The task here is to find the biaxial strain in the (001) plane that brings the volume per atom of Co3NiSi8 (I4/mmm) to 13.026 Å³, with a tolerance of 0.008 Å³. The answer comes from calculations with SevenNet-l3i5 using SevenNet. Calculations are available only at the following settings: 0, +0.75, +1.5 and +2.25 %.

A first run at 0 % yields 12.860 Å³. The value so far is too low. Since stretching a crystal usually gives it more volume, the next setting should lie on the side this indicates, so we try +0.75 %. It gives 12.907 Å³. If we draw a straight line through the last two results, it meets the target near +2.65 %. We run at +2.25 %, the closest setting available, and obtain 13.023 Å³. This is within the tolerance of the target, so the search ends here.